### The pressure at which Cu2AsCl (P3m1) reaches a target mean nearest-neighbour distance

We determine the pressure for which the mean nearest-neighbour distance of Cu2AsCl (P3m1) equals 2.327 Å within 0.002 Å, and we do so by running r2SCAN+D3(BJ) calculations in VASP 6.6.1. Only the settings 0, 1.5, 3 and 4.5 GPa are open to us for calculations.

We start at 0 GPa and obtain 2.352 Å. So far the result is too high. We know that pressure usually brings the atoms closer together. This points to 3 GPa, which yields 2.327 Å. Since the value is within the tolerance, the search ends.